This section determines which pressure brings the volume per atom of NaN3 (R-3m) to 12.116 Å³ within 0.100 Å³, using r2SCAN in VASP. Calculations are available only at 0, 1.5, 3 and 6 GPa.

Beginning at 0 GPa, the calculation returns 14.185 Å³. It is known that pressure lowers the volume per atom. Given a result that is too high, the search continued with 3 GPa, which gave 12.947 Å³. From a linear estimate through the last two points, the target lies at about 5.0 GPa. The next run therefore uses 6 GPa and gives 12.169 Å³. This lies within the tolerance, and the search ends after three runs.